Task: find the share of Sb replaced by As at which the lattice parameter b of GaAlSb2 (Cm) reaches 4.155 Å within 0.020 Å, using PBE calculations in GPAW 26.7.0. The calculations can be run at 0, 25, 50, 75 and 100 % and at no other setting.

A first run at 100 % yields 4.070 Å. With the extreme setting the value is too low, which leaves settings on one side only. 75 % comes next and gives 4.150 Å. The result is close enough to 4.155 Å, so the search is complete after two runs.